Finding the share of Nb replaced by W at which Nb (bcc) reaches a given linear thermal expansion coefficient at 300 K

Which share of Nb replaced by W gives Nb (bcc) a linear thermal expansion coefficient at 300 K of 5.4 ×10⁻⁶/K, to within 0.2 ×10⁻⁶/K? Calculations with PBEsol in VASP are used to find out. Consider only 0, 25, 50, 75 and 100 %, since runs at any other setting are not possible here.

At 75 %, the calculation yields 4.5 ×10⁻⁶/K. Since the value is too low and one run does not fix the direction, a second point is taken at 25 %. It gives 6.4 ×10⁻⁶/K. From the last two runs, a linear estimate gives 51 %. The run at the nearest setting, 50 %, yields 5.4 ×10⁻⁶/K. This meets the target of 5.4 ×10⁻⁶/K within the tolerance. The search ends after three runs.